Calculations with PBEsol, carried out in the unnamed plane-wave code, are used to find the strain along [100] under uniaxial stress at which TaNbP2 (Imm2) has a volume per atom of 15.553 Å³, to within 0.005 Å³. At settings other than -1, -0.5, 0, +0.5 and +1 %, no runs could be done.

The search begins at 0 %, where the result is 15.509 Å³. It is known that stretching a crystal usually gives it more volume. With the current value too low, the search therefore moves to +1 %, where the result is 15.554 Å³.

The result therefore agrees with the target of 15.553 Å³ within the tolerance, and no further run is needed. Interpolation between the runs places a value of exactly 15.553 Å³ at about +0.978 %.